### Required biaxial strain in the (0001) plane for a target volume per atom in ZnBeS2 (R3m)

Task: find the biaxial strain in the (0001) plane at which the volume per atom of ZnBeS2 (R3m) reaches 16.98 Å³, within 0.04 Å³. Calculations use MS2 in VASP. Runs are possible at -1.6, -0.8, 0, +0.8 and +1.6 % only.

At +1.6 %, the first calculation gives 17.17 Å³. The value so far is too high. Since stretching a crystal usually gives it more volume, the next setting is +0.8 %. It gives 16.97 Å³. That meets the target of 16.98 Å³ within the tolerance. No further runs are needed. For reference, interpolation puts exactly 16.98 Å³ at about +0.840 %.